Goal for Zr2Al (I4/mcm): find the biaxial strain in the (001) plane at which its volume per atom reaches 20.42 Å³, within 0.01 Å³. We calculate this with PBEsol in GPAW 26.7.0. The available settings are limited to -1, -0.5, 0, +0.5 and +1 %, and the answer must be sought among these.

Run 1 at 0 % gives 20.35 Å³.
The value so far is too low. Since stretching a crystal usually gives it more volume, the next run uses +0.5 %, which gives 20.41 Å³.
This falls within the tolerance of the target, and the search ends after two runs.